The strain along [001] under uniaxial stress at which the volume per atom of Si8GeC3 (Cm) reaches 16.21 Å³, within 0.01 Å³, was determined by calculations with rev-vdW-DF2 in CP2K. Runs can only be carried out at the following settings: -1, 0, +1 and +2 %.

A value of 16.09 Å³ was obtained from the first run, at -1 %.

The run so far gave a value that is too low, and stretching a crystal usually gives it more volume. This points towards 0 %, which was run next and gave 16.21 Å³.

This agrees with the target of 16.21 Å³ within the tolerance. In total, two runs were made.